## Choosing the pressure for Ag (fcc) to reach a set elastic constant C44

We want to find the pressure at which Ag (fcc) has an elastic constant C44 of 67.11 GPa, allowing a tolerance of 1.00 GPa. The calculations use PBEsol in VASP. Only the settings 0, 3, 6 and 9 GPa were available for the runs.

The first run, at 0 GPa, gives 54.34 GPa. The starting setting was at one end of the range, and the value it produced is too low. This leaves only settings on one side to try. We therefore continue with 3 GPa, which yields 61.06 GPa.

Based on a linear estimate through the last two runs, the target should lie at about 5.7 GPa. At 6 GPa, the nearest available setting, the result is 67.56 GPa. This is within the tolerance, and the search ends with three runs in total.